### Crystals that contain oxygen and their volumes per atom: finding the one we needed

The search ran over 9 crystals that contain oxygen, looking for a volume per atom of 11.9 Å³ within 0.2 Å³. Candidates were calculated one after another with PBE+U in VASP 6.6.1. The mean atomic mass of every candidate was already known and was listed as follows.

```
candidate	structure	mean atomic mass (u)
Cs2In2Fe2O7	P-31m	55.32
Cs2CrOF4	Cmcm	51.23
LiV3Fe2O8	R3m	28.53
CrCdBO4	Ccc2	34.17
MnSnAs2O8	C2/c	37.62
NaMn3O6F	R-3	27.53
CsK2V8O17	Cm	31.81
Cr6WO12	R-3	36.20
Al2FeSbO6	R3	32.76
```

For crystals that contain oxygen, earlier results suggested that when the mean atomic mass was higher, the volume per atom was mostly larger too. That steered the choice.

The first candidate was CsK2V8O17, and its volume per atom came out as 13.4 Å³. With the result above the target, we chose NaMn3O6F, which had a lower mean atomic mass at 27.53 u, and got 10.7 Å³. From the last two results, a straight line gave about 29.43 u as the mean atomic mass to aim for. Among the remaining crystals LiV3Fe2O8 was closest, at 28.53 u, and it gave 11.0 Å³. We stopped the search without a match. Going by the rule that guided it and what we had already computed, the mean atomic mass had to land between 28.53 u and 31.81 u to reach 11.9 Å³. No candidate we hadn't tried yet sat in that window. Of everything we ran, LiV3Fe2O8 came closest, with 11.0 Å³.